We look for the biaxial strain in the plane normal to [001] at which CsSnI3 (cubic perovskite) has a volume per atom of 48.06 Å³. A deviation of up to 0.10 Å³ is accepted. Each run is a PBEsol calculation with the unnamed plane-wave code. Runs can be done at 0, +0.6, +1.2, +1.8, +2.4 and +3 % and nowhere else. Any answer has to come from one of these settings.

The first run, at 0 %, gives 46.08 Å³.

So far the result is too low. From physics, stretching a crystal usually gives it more volume. The next setting is chosen on the side this points to. +0.6 % gives 46.58 Å³.

A straight line through the last two runs reaches the target at about +2.38 %. The nearest available setting is +2.4 %, which gives 48.08 Å³.

The result falls within the tolerance. The search is done, with three runs in total.